Candidate search for a specified longitudinal speed of sound among crystals that contain lanthanum

Among 9 crystals that contain lanthanum, a crystal with a longitudinal speed of sound of 5.25 km/s, within 0.08 km/s, was sought. Candidates were calculated one after another using MACE-MPA-0 in MACE.

The following values of mean nearest-neighbour distance, one per candidate, came from earlier calculations.

| candidate | mean nearest-neighbour distance (Å) |
|---|---|
| LaYTaNbO8 (P2) | 2.01 |
| LaYAl2O6 (P-3m1) | 1.96 |
| LaYAu2O4 (P-3m1) | 2.12 |
| LaYNb2O8 (P2) | 2.01 |
| LaAuO2 (Pnnm) | 2.13 |
| La2MgSiO6 (R-3) | 1.97 |
| LaYNb2O8 (C2) | 1.99 |
| La4AlCuO8 (C2/m) | 2.10 |
| LaNbSn2O6 (C2/m) | 2.11 |

For crystals that contain lanthanum, earlier results indicated that longitudinal speed of sound mostly fell as mean nearest-neighbour distance rose, with a larger mean nearest-neighbour distance giving a lower longitudinal speed of sound. Candidates were chosen accordingly. The first candidate was LaYNb2O8 (C2), with a longitudinal speed of sound of 5.77 km/s. The value was too high. The search moved to a larger mean nearest-neighbour distance with LaYTaNbO8 (2.01 Å), which gave 5.75 km/s. The result was above the target, so the next candidate had a larger mean nearest-neighbour distance. This was LaNbSn2O6 (2.11 Å), which gave 4.73 km/s. Since the last result fell short of the target, La4AlCuO8 was tried next, as its mean nearest-neighbour distance of 2.10 Å was smaller. It gave 5.34 km/s. Outcome of the search: no match. Following the results and the rule used to choose candidates, the mean nearest-neighbour distance of the wanted crystal was expected to lie between 2.10 Å and 2.11 Å. No untried candidate was in that window. The closest value, 5.34 km/s, came from La4AlCuO8.